Among 11 crystals that contain nitrogen, the aim is one with a band gap of 2.316 eV, within 0.100 eV. Candidates are calculated one after another with rSCAN in GPAW. Below is the mean nearest-neighbour distance of each candidate, taken from earlier calculations.

\begin{tabular}{lrr}
\hline
candidate & structure & mean nearest-neighbour distance (Å) \\
\hline
AlBPN & P3m1 & 1.769 \\
GaAlN2 & P-6m2 & 1.926 \\
Ge2SiN4 & spinel & 1.849 \\
WN & wurtzite & 1.989 \\
TaN & WC type & 2.224 \\
Ta3Nb3C2N4 & P-3m1 & 2.185 \\
Ga3AlN4 & P-43m & 1.920 \\
TaN & rock salt & 2.196 \\
Li2CN2 & I4/mmm & 1.563 \\
Mg3PN & Pm-3m & 2.247 \\
InN & rock salt & 2.324 \\
\hline
\end{tabular}

The choice of candidates rests on earlier results for crystals that contain nitrogen: those with a larger mean nearest-neighbour distance mostly have a smaller band gap.

The first candidate is Ga3AlN4, with a band gap of 2.819 eV. That is too high, so the next candidate has a larger mean nearest-neighbour distance: WN, at 1.989 Å. It gives 0.000 eV. A linear estimate through the last two results puts the mean nearest-neighbour distance at about 1.932 Å. The nearest remaining crystal, GaAlN2 at 1.926 Å, gives 2.339 eV. That meets the target of 2.316 eV, and the search stops after three runs.